We look for a formation energy of −1.0964 eV/atom, within 0.0600 eV/atom, among 10 crystals that contain zinc. One crystal is calculated at a time. The method is PBE, and the program is VASP. Previously calculated values of the mean nearest-neighbour distance are shown below. Each row is one candidate.

| candidate | mean nearest-neighbour distance (Å) |
|---|---|
| MgZnSiGeN4 (P1) | 1.864 |
| ZnSn3S4 (R-3m) | 2.808 |
| Mg2ZnGeO4 (P4mm) | 2.102 |
| Ta2ZnGe (Pmmm) | 2.852 |
| La2TiZnO6 (R-3) | 2.067 |
| Li2Zn4NiPt (R-3m) | 2.546 |
| Mg5ZnSe6 (Cmmm) | 2.726 |
| ZnPb3Te2S2 (P4/mmm) | 3.033 |
| ZnCd2TeSeS (Pmm2) | 2.583 |
| ZnPtSe2 (C2/m) | 2.436 |

Among crystals that contain zinc, a larger mean nearest-neighbour distance usually goes with a higher formation energy. The search uses this to pick the next candidate. Candidate one is ZnPb3Te2S2. Its calculated formation energy is −0.2863 eV/atom. This is too high. So a crystal with a smaller mean nearest-neighbour distance is next: Mg5ZnSe6, with 2.726 Å. It gives −1.0937 eV/atom. The result is within the tolerance of the target. This crystal is the answer, found after two runs.